To find a crystal among 8 crystals that contain silver with a shear modulus of 93.3 GPa (within 2.0 GPa), I calculated candidates one at a time using LDA in VASP.

For each candidate, the volume per atom is available from earlier calculations:

```json
[
  {"candidate": "TaAgO3 (cubic perovskite)", "volume per atom (Å³)": 12.118},
  {"candidate": "Li3Ag (Fm-3m)", "volume per atom (Å³)": 15.135},
  {"candidate": "Ag3AuS2 (R32)", "volume per atom (Å³)": 21.820},
  {"candidate": "AlCuAg (half-Heusler)", "volume per atom (Å³)": 16.024},
  {"candidate": "GaAgTe2 (I-42d)", "volume per atom (Å³)": 28.952},
  {"candidate": "Li2AlAg (Heusler)", "volume per atom (Å³)": 14.056},
  {"candidate": "CoAg (WC type)", "volume per atom (Å³)": 13.268},
  {"candidate": "KAg2BN2 (I4/mmm)", "volume per atom (Å³)": 13.977}
]
```

To pick the next candidate, it helps that earlier results for crystals that contain silver show the shear modulus mostly falling as the volume per atom rises: a larger volume per atom tends to mean a lower shear modulus.

First up is Ag3AuS2, which gives 6.8 GPa. That is too low, so a crystal with a smaller volume per atom comes next: CoAg, whose volume per atom is 13.268 Å³. It gives 56.8 GPa. With the last result too low, TaAgO3 follows (volume per atom 12.118 Å³, which is smaller), and it gives 92.9 GPa. Close enough: this is the crystal that was wanted.